# Determination of the pressure at which Ga2TeSe (P-6m2) attains a prescribed mean nearest-neighbour distance

For Ga2TeSe (P-6m2), the pressure is sought at which the mean nearest-neighbour distance equals 2.470 Å within a tolerance of 0.002 Å. The calculations are done with LDA in GPAW. Calculations can be carried out only at the following settings: 0, 1, 2, 3 and 4 GPa.

A first run is made at 0 GPa. It gives 2.480 Å. It is known that pressure usually brings the atoms closer together. As the value so far is too high, the next setting lies on the side this indicates, and the run at 1 GPa gives 2.470 Å. This lies within the tolerance of the target value, and no further runs are needed.